Reaching a set strain normal to the plane in Si (diamond) by adjusting the biaxial strain in the (110) plane

This section searches for the biaxial strain in the (110) plane at which Si (diamond) has a strain normal to the plane of -0.385 %, within 0.080 %. The runs use modified Tersoff in LAMMPS. At present, the runs are limited to -1.5, -0.75, +0.75 and +1.5 %.

Starting at -1.5 % gives a value of 0.720 %. So far the result is too high, and a crystal that is stretched in a plane usually gets thinner across it. This points to +0.75 % as the next setting. It gives -0.406 %.

Since this lies within the tolerance of the target, no further runs are needed. The value of -0.385 % itself would fall at about +0.708 %, by interpolation between the runs.